This search goes through 15 films with (10-10) faces looking for a surface energy of 1.73 J/m² within 0.07 J/m². The surface energy of each candidate comes from a separate PET-OMAD-S calculation in UPET 0.3.1. For reference, the candidates and their mean nearest-neighbour distances from earlier calculations are:

```
candidate	crystal structure	film	mean nearest-neighbour distance (Å)
ZnO(10-10)	wurtzite	5.7 Å	1.873
CuPtSn2(10-10)	P-3m1	7.1 Å	2.612
LiMg2(10-10)	P-3m1	5.5 Å	2.990
AlAs(10-10)	wurtzite	6.9 Å	2.407
Pt2Si(10-10)	P-62m	11.2 Å	2.400
PdIr5(10-10)	P-3m1	9.4 Å	2.629
CuAuSn2(10-10)	P-3m1	7.3 Å	2.610
TiN(10-10)	NiAs type	10.1 Å	2.054
LiAg(10-10)	R-3m	5.1 Å	2.686
TiSiC2(10-10)	P6_3mc	11.1 Å	1.882
InCuO2(10-10)	R-3m	4.8 Å	1.867
LiSbTe2(10-10)	P-3m1	14.8 Å	2.876
TaMoN2(10-10)	P-3m1	10.0 Å	2.131
MgO(10-10)	wurtzite	11.4 Å	1.936
CuSn(10-10)	NiAs type	14.1 Å	2.557
```

For films with (10-10) faces, earlier calculations suggest that as mean nearest-neighbour distance rises, surface energy tends to fall. The choice of the next candidate follows this trend.

For CuPtSn2(10-10), the first candidate, we get 0.95 J/m². Below target. Going to a smaller mean nearest-neighbour distance, we calculate TaMoN2(10-10) (2.131 Å) and get 1.94 J/m². The result is above the target. Next is AlAs(10-10), whose mean nearest-neighbour distance is larger at 2.407 Å, and it comes out at 0.69 J/m². That is too low, so we move to a crystal with a smaller mean nearest-neighbour distance: Pt2Si(10-10), at 2.400 Å. It gives 1.74 J/m². Since the value is within the tolerance, this is the crystal the search was meant to find.